This part looks for the pressure that gives NdYO3 (P3m1) a mean nearest-neighbour distance of 2.309 Å, within 0.002 Å. All runs use PET-OMat-S in UPET. Calculations are only available at the following settings: 0, 2, 4 and 8 GPa.

At 0 GPa, the first run gives 2.328 Å.

With the value too high at this point, the physics helps: pressure usually brings the atoms closer together. Following that, the next setting is 4 GPa, which gave 2.310 Å.

That falls within the tolerance, which finishes the search after two runs.